Tuning the mean nearest-neighbour distance of HfTiW4 (F-43m): a search over shear strain between [001] and [110]

The aim is to find the shear strain between [001] and [110] at which the mean nearest-neighbour distance of HfTiW4 (F-43m) reaches 2.785 Å, to within 0.002 Å. This is determined from calculations with PET-OMat-S in UPET. Runs can be carried out at 0, +1.5, +3 and +4.5 %, and nowhere in between.

The search begins at 0 %, which gives 2.822 Å. With the first result too high at an end of the range, only one side of the settings was left to try. Setting +1.5 % came next and yielded 2.809 Å. A straight line through the last two runs reaches the target at about +4.3 %. The nearest available setting is +4.5 %, which gives 2.784 Å. This lies within the tolerance, so the search ends here.